In this part we want to find the share of Cd replaced by Mg at which the density of CdO (zinc blende) reaches 6.530 g/cm³, within 0.200 g/cm³. To answer this we ran calculations with PBEsol in Quantum ESPRESSO 7.5. The calculations could be done at 0, 25, 50, 75 and 100 % only.

We started at 75 % and got 4.011 g/cm³. That falls short of the target. To find out which direction helps, we made a second run at 100 % and got 2.797 g/cm³.

The linear estimate from the last two runs is about 23 %. We used 25 %, the nearest available setting, which gives 5.871 g/cm³. Following a straight line through the two latest points, the target should be at roughly 9 %. At 0 %, the closest setting available, we get 6.557 g/cm³. This is close enough to 6.530 g/cm³, and we are done after four runs.

Below is a table of all the runs mentioned above, kept in the order in which they were run.

```
share replaced (%),density (g/cm³)
75,4.011
100,2.797
25,5.871
0,6.557
```